The task is to find, among 13 crystals that contain lutetium, a crystal with a mean nearest-neighbour distance of 2.5755 Å to within 0.0500 Å. Each candidate is calculated in turn with r2SCAN in VASP 6.6.1. The mean atomic mass is already known for every candidate and is listed in the table below.

```
candidate                 mean atomic mass (u)
Lu2Y2SO5 (C2)                             64.0
LuYO3 (cubic perovskite)                  62.4
Lu2S3 (R-3c)                              89.2
LuYSn6 (P4/mmm)                          122.0
LuScTi2O7 (C2/m)                          38.9
LaLuAl2O6 (P4/mmm)                        46.4
LuYO3 (P2_1/m)                            62.4
LuYAl2O6 (R3)                             41.4
LuAl2InO6 (P4/mmm)                        44.0
Cs3LuBr6 (Fm-3m)                         105.3
LuTaPb2O6 (P4/mmm)                        86.6
LuS (zinc blende)                        103.5
LaLu2YO6 (Pm)                             67.4
```

Earlier results for crystals that contain lutetium show that those with a higher mean atomic mass mostly have a larger mean nearest-neighbour distance, and this guided the choice of candidates. The search starts with LuYSn6, for which the mean nearest-neighbour distance is 3.2734 Å. With the result too high, the search moves to LuTaPb2O6, whose mean atomic mass of 86.6 u is lower, and obtains 2.1767 Å. Following a linear estimate of about 99.5 u for the mean atomic mass, we choose LuS, the closest remaining candidate at 103.5 u, and obtain 2.5650 Å. Since this result lies within the tolerance, the crystal is the one sought, and no further candidates were needed.